**Finding the pressure that gives TaB2 (P6/mmm) a chosen basal-plane Drude plasma energy**

We want to know at which pressure the basal-plane Drude plasma energy of TaB2 (P6/mmm) reaches 9.31 eV, within 0.01 eV. We answer this with r2SCAN calculations in the unnamed plane-wave code. Runs are available at 0, 2, 4 and 8 GPa and at no other settings.

Starting at 8 GPa, we get a result of 9.41 eV.

With the first run at a limit of the range and its value too high, the remaining choices all lie on one side. The run at 4 GPa yields 9.31 eV.

With this result inside the tolerance, we stop after two runs.